Share of Sb replaced by P as a control on the maximum zone-centre vibration frequency of KMgSb (P4/nmm)

For KMgSb (P4/nmm), the goal is a maximum zone-centre vibration frequency of 330 cm⁻¹ within 4 cm⁻¹, and the share of Sb replaced by P that gives it is sought through PET-OMAD-S calculations in UPET. The available settings were limited to 0, 25, 50, 75 and 100 %.

The first run, at 25 %, gives 292 cm⁻¹. The result lies below the target. To find out which way to move, the next run is made at 75 %, which gives 329 cm⁻¹. With this value inside the tolerance, the search stops after two runs.